Search among crystals of space group R-3m for a given longitudinal speed of sound

Sought: a crystal, out of 12 crystals of space group R-3m, whose longitudinal speed of sound is within 0.2 km/s of 3.1 km/s. Method: PET-OMat-S. Program: UPET 0.3.1. One candidate per run.

The following table gives the mean atomic mass, known beforehand, for every candidate.

```
candidate   mean atomic mass (u)
Al6InN7                     26.8
Ga6InN7                     45.1
Y2Sc2InN5                   45.3
Li2MgMnPd4                  64.9
Nb2Cr3Mo                    73.0
CeY                        114.5
VGeN2                       37.9
Zr4HfN5                     61.3
LaTlSe2                    125.3
Nb2SiC                      56.5
YAl4N5                      26.7
Al4CuRu                     45.4
```

The selection uses a trend seen in earlier results for crystals of space group R-3m: a higher mean atomic mass mostly comes with a lower longitudinal speed of sound.

Starting with YAl4N5 gives 9.3 km/s.

The value is above the target. The next candidate, CeY, has a higher mean atomic mass (114.5 u) and gives 3.2 km/s.

This crystal satisfies the tolerance for the target value 3.1 km/s, which ends the search after two runs.